How the in-plane stress of ZrHfVN3 (Imm2) depends on biaxial strain in the (001) plane

The question is at which biaxial strain in the (001) plane the in-plane stress of ZrHfVN3 (Imm2) reaches 4.345 GPa, within 1.000 GPa. I answered it with PBEsol calculations in VASP 6.6.1. I can only run it at -2, -1, +1 and +2 %.

I started at -1 %. That gives -5.021 GPa.

Right now the value is too low. Since more stretching needs more tensile stress, I moved to +1 %. The value there is 4.821 GPa. That is close enough to the target of 4.345 GPa, and I stopped there.